## Search for a target formation energy among crystals of three elements

Among 11 crystals of three elements, a crystal is sought whose formation energy equals -1.0357 eV/atom, within 0.0900 eV/atom. Each candidate is calculated in turn with MACE-MPA-0+D3(BJ) in MACE 0.3.16. For each candidate, the volume per atom is known from earlier calculations and is given here.

| candidate | volume per atom (Å³) |
|---|---|
| VCu3S4 (P-43m) | 18.85 |
| AlGa2N3 (I-4m2) | 11.07 |
| PbZrO3 (cubic perovskite) | 14.66 |
| CaSnO3 (cubic perovskite) | 13.22 |
| As2Te2Se (R-3m) | 26.38 |
| Al2CdS4 (spinel) | 19.20 |
| NbAu3Se4 (P-43m) | 25.93 |
| ZrTiCl8 (P-1) | 27.14 |
| Ga2SeS2 (Imm2) | 22.67 |
| YAl3O6 (R3) | 9.69 |
| LiInO2 (P4_12_12) | 13.59 |

Guided by earlier results for crystals of three elements, in which a larger volume per atom mostly came with a higher formation energy, the search picks its candidates accordingly. The search starts with NbAu3Se4, whose formation energy is found to be -0.2429 eV/atom. The value is above the target. Moving to a smaller volume per atom, the search turns to Ga2SeS2 (22.67 Å³), which gives -0.7079 eV/atom. A linear estimate puts the target at a volume per atom of about 20.37 Å³. Of the remaining crystals, Al2CdS4 is nearest, at 19.20 Å³, and it yields -1.0763 eV/atom. The result matches the target of -1.0357 eV/atom within the tolerance, so this is the crystal that was looked for.